# Matching a wanted maximum zone-centre phonon frequency without LO shift within a set of crystals of four elements

Here we search 14 crystals of four elements for a maximum zone-centre phonon frequency without LO shift of 304.9 cm⁻¹, allowing 7.0 cm⁻¹. The calculations use Stillinger-Weber in LAMMPS 22 Jul 2025 and treat one candidate at a time.

Earlier calculations provide the bulk modulus of every candidate, which we collect here.

| candidate | structure | bulk modulus (GPa) |
|---|---|---|
| Zn2HgTe2Se | Imm2 | 54.10 |
| Zn3Hg2Se2S3 | R3m | 74.86 |
| Cd5TeSe2S2 | I-4m2 | 53.15 |
| Zn3Hg5Se7S | R3m | 59.34 |
| Cd2HgSeS2 | I-4m2 | 60.63 |
| Zn4TeSeS2 | Cm | 84.65 |
| Cd4Hg2Te5Se | P3m1 | 44.15 |
| Zn4HgTe2Se3 | R3m | 67.56 |
| Zn4Te2SeS | P3m1 | 86.69 |
| Zn2Cd2Te3Se | P3m1 | 51.41 |
| ZnHg7Te5Se3 | R3m | 46.79 |
| ZnCd2HgSe4 | P3m1 | 56.41 |
| Cd3HgTe3S | Pm | 46.68 |
| Zn3Cd2Te4Se | R3m | 49.98 |

The choice is guided by what earlier results show for crystals of four elements. Within this group, a higher bulk modulus mostly comes with a higher maximum zone-centre phonon frequency without LO shift.

We start the search with Cd4Hg2Te5Se and obtain 232.5 cm⁻¹. We are below the target, and a crystal with a higher bulk modulus comes next: Zn3Hg5Se7S, at 59.34 GPa. Its result is 342.4 cm⁻¹. The last two results give a linear estimate. The target should lie at a bulk modulus of about 54.16 GPa. Among those left, Zn2HgTe2Se is closest at 54.10 GPa. It yields 301.1 cm⁻¹. Since this falls within the tolerance, this crystal is the answer, found after three runs.